### Search over biaxial strain in the plane normal to [001] for a chosen pressure of TiAl (P4/mmm)

The question is which biaxial strain in the plane normal to [001] brings the pressure of TiAl (P4/mmm) to 1.7 GPa, within 0.3 GPa. Each run uses PBEsol in the unnamed code. Available settings for runs: -3, -2.5, -2, -1.5, -0.5, +0.5, +1, +1.5, +2, +2.5 and +3 %, and none in between.

The first run, at -0.5 %, gives 0.6 GPa. The value so far is too low. Since stretching a crystal lowers the pressure in it, the next run uses -1.5 %, which gives 1.8 GPa. This is within tolerance of the target, 1.7 GPa, and the search ends after two runs.